### The mean nearest-neighbour distance of crystals that contain mercury: finding a suitable crystal

In this exercise, the mean nearest-neighbour distance of 9 crystals that contain mercury is calculated candidate by candidate with SevenNet-l3i5 in SevenNet, until one is found at 2.6987 Å within 0.0090 Å.

For all candidates, the mean atomic mass is known in advance. The values are as follows.

```
candidate,mean atomic mass (u)
MgZnHg2Se4 (I-42m),101
Rb2HgMoF6 (Fm-3m),58
Mn4Hg2TeSe5 (P3m1),95
Ni2HgSi (P4/mmm),87
Zn7HgS8 (Pm),57
CuAgHgI4 (P222),126
Zn5Hg2TeS6 (R3m),75
MgZn2Cd2HgO6 (Cm),56
GaCuHg2S4 (Aem2),83
```

Since earlier results for crystals that contain mercury show that a higher mean atomic mass mostly accompanies a larger mean nearest-neighbour distance, we let the mean atomic mass guide the choice.

1. The search starts at MgZn2Cd2HgO6, whose calculated mean nearest-neighbour distance is 2.0762 Å.
2. The value lies below the target, which points to a crystal with a higher mean atomic mass. For CuAgHgI4, with 126 u, the result is 2.7043 Å.

The value is within the tolerance of the target, and this crystal is the one sought.